Which of these 12 crystals of space group R-3m that contain fluorine reaches an elastic constant C44 of 19.45 GPa, to within 0.60 GPa? To find out, we run PBEsol calculations in VASP 6.6.1, one crystal after another.

The table below lists the formation energy of each candidate, taken from earlier calculations.

| candidate | formation energy (eV/atom) |
|---|---|
| BaSiF6 | -3.5826 |
| KYF4 | -3.7326 |
| CsNaF2 | -2.5930 |
| BaCaF4 | -3.8625 |
| NaHF2 | -2.2942 |
| KLuF4 | -3.7583 |
| RbYF4 | -3.7138 |
| RbLuF4 | -3.7340 |
| Cs2Cd2Br3F3 | -1.8162 |
| CsYF4 | -3.6957 |
| BaCdF4 | -2.9564 |
| CsLuF4 | -3.7105 |

The search draws on a trend seen in earlier results for crystals of space group R-3m that contain fluorine: a higher formation energy mostly comes with a lower elastic constant C44.

Our first calculation is for CsLuF4, with a result of 29.17 GPa. Too high, so we pick a candidate with a higher formation energy. CsNaF2 has -2.5930 eV/atom and gives 18.85 GPa. This crystal meets the target within the tolerance. The search took two runs in total.